**Determining the biaxial strain in the (0001) plane needed for a given band gap of AlBN2 (R3m)**

Here the aim is to adjust the biaxial strain in the (0001) plane until the band gap of AlBN2 (R3m) comes within 0.007 eV of 3.194 eV. Each run is a calculation with PBE in CP2K. Only the settings -1, -0.5, 0, +0.5 and +1 % are available for the calculations.

The first run, at 0 %, gives 3.216 eV. Because the value is too high and one run gives no sense of direction, we make a second run, at −1 %. This gives 3.141 eV.

If we draw a straight line through the last two runs, it meets the target at roughly −0.29 %. We therefore take the nearest available setting, −0.5 %, and obtain 3.181 eV. No available setting gives a result within the tolerance. The neighbouring settings −0.5 % and 0 % give results on either side of the target of 3.194 eV, yet both miss it. Of these, −0.5 % comes closest, with 3.181 eV. Interpolating linearly between them, we would expect the target at about −0.31 %.

Each run mentioned in this section appears in the table below, in chronological order.

| strain (%) | band gap (eV) |
|---|---|
| 0 | 3.216 |
| −1 | 3.141 |
| −0.5 | 3.181 |